Objective: identify which of 16 crystals of four elements has an effective electron mass of 0.58 mₑ, within 0.03 mₑ. The effective electron mass is calculated for one candidate at a time with PBE in FLEUR. The crystal structures were relaxed beforehand with PBEsol. Table: minimum direct gap of each candidate, taken from earlier calculations.

```
candidate  structure  minimum direct gap (eV)
ScGaCu2O4      P-3m1                    1.617
AlBSbAs          R3m                    1.180
LaMg2Te3F      P-6m2                    1.441
YSc2Al2N5       R-3m                    1.411
Sc2InBN4        R-3m                    2.002
CsKICl        P4/mmm                    4.032
Y2ScInN4        P2/m                    0.788
Li2ZrMoO6         R3                    3.198
MgCdHgSe3       P3m1                    0.306
RbLuAsI          R3m                    2.054
ScAlGa2O6         R3                    4.265
MgFePbH6       F-43m                    0.723
YSc2InN4      I4/mmm                    0.678
YScGaN3         P3m1                    1.795
CaMg2BiAs       P3m1                    0.605
YSc2Al3N6       C2/m                    0.712
```

The choice is guided by earlier results for crystals of four elements: in these, the effective electron mass is mostly larger where the minimum direct gap is larger.

Run 1, ScGaCu2O4: 0.48 mₑ. Since the value falls short of the target, the search moves to a larger minimum direct gap. YScGaN3, at 1.795 eV, gives 0.36 mₑ. YScGaN3 moves the result in the wrong direction. The rule based on minimum direct gap does not hold in this case, and the search is continued. Since the value falls short of the target, the search moves to a larger minimum direct gap. Sc2InBN4, at 2.002 eV, gives 0.60 mₑ. This crystal is the one sought, and the search ends.